## A survey of crystals that contain bismuth for a chosen band gap

We seek, among 12 crystals that contain bismuth, a crystal whose band gap equals 1.431 eV to within 0.100 eV, calculating the band gap of each candidate in turn with the unnamed plane-wave code using PBE.

Earlier calculations provide the formation energy for every candidate, as summarised below.

```
candidate      structure  formation energy (eV/atom)
Al3In3Bi3As2P         Cm                       -0.12
CuBiO2              P4mm                       -0.68
GaBiO3              R-3c                       -1.41
NaLi2Bi3S6          C2/m                       -0.75
ScAlBi2O6          P-6m2                       -2.08
LuScPt2Bi2           R3m                       -0.94
Sr2NbBiO6           Amm2                       -2.42
NaBiTeS             Pmm2                       -0.50
Ge2Bi2Te5             Cm                       -0.11
V3Bi3N8               Pm                        0.02
LiBiO3              R-3c                       -1.18
Na6BiAs           P4/mmm                       -0.36
```

Earlier results for crystals that contain bismuth show that those with a higher formation energy mostly have a smaller band gap, and this trend guided the choice of candidates.

The first calculation, for V3Bi3N8, returns 0.337 eV. Too low a result leads next to NaLi2Bi3S6, whose formation energy of -0.75 eV/atom is lower, and the calculation gives 1.445 eV. This value matches the target of 1.431 eV within the tolerance, so this crystal is the one sought.